**Finding the pressure that gives SiCO4 (Cmmm) the wanted lattice parameter c**

I need the pressure at which SiCO4 (Cmmm) has a lattice parameter c of 2.431 Å, with a tolerance of 0.003 Å. To find it I ran r2SCAN+rVV10 calculations in the unnamed plane-wave code at several settings. Runs are available only at 0, 5, 10, 15 and 20 GPa.

At 20 GPa the result is 2.461 Å. The first run was at the end of the setting range, and its value was too high. With only one direction left, I moved to 10 GPa, which gave 2.446 Å. A linear estimate from the last two points puts the target near 0.0 GPa. I ran the closest setting, 0 GPa, and got 2.408 Å. From the last two runs, a linear estimate points to about 6.1 GPa, so I chose 5 GPa as the nearest available setting. It gives 2.430 Å. This value is acceptable, and I stopped the search.